Among 12 films that contain oxygen, a crystal is sought whose work function is 5.53 eV ± 0.09 eV. Candidates are calculated one by one with PBEsol in the unnamed plane-wave code. For each candidate, the mean nearest-neighbour distance is available from earlier calculations. The values are these:

```
candidate          crystal structure                     film  mean nearest-neighbour distance (Å)
NbWO4(100)                      Cmmm                    7.0 Å                               1.9334
Ba3IrO6(010)                       –   12 Å, O at the surface                               2.1275
Zr3O2(10-11)                    R-3c                    6.9 Å                               2.1507
Ba2IrO4(100)                  I4/mmm                    8.0 Å                               2.1766
Sr2Fe2Se2OF2(100)             I4/mmm                    8.0 Å                               2.2856
CuBiTeO(100)                  P4/nmm                    4.0 Å                               2.2592
Zr13Sn2O10(10-11)                  –  12 Å, Sn at the surface                               2.1767
EuO(110)                   rock salt                    3.5 Å                               2.2238
Sr2Cu3O5(100)                   Cmmm                    3.9 Å                               1.9780
ZnCdO2(110)                   P4/mmm                    6.8 Å                               2.1575
TiVO4(010)                        Pc                    9.1 Å                               1.8191
NbVO4(010)                    P2_1/c                    9.4 Å                               1.8875
```

For films that contain oxygen, earlier results indicate that the work function is mostly smaller where the mean nearest-neighbour distance is larger. The search uses this as a guide.

1. Starting with CuBiTeO(100), the calculated work function is 3.70 eV.
2. Since the value lies below the target, Sr2Cu3O5(100) is chosen for its smaller mean nearest-neighbour distance of 1.9780 Å. It yields 4.38 eV.
3. The result falls short of the target. The next candidate has a smaller mean nearest-neighbour distance: TiVO4(010) (1.8191 Å), giving 5.48 eV.

With this result the crystal matches the target of 5.53 eV within the tolerance, and the search stops.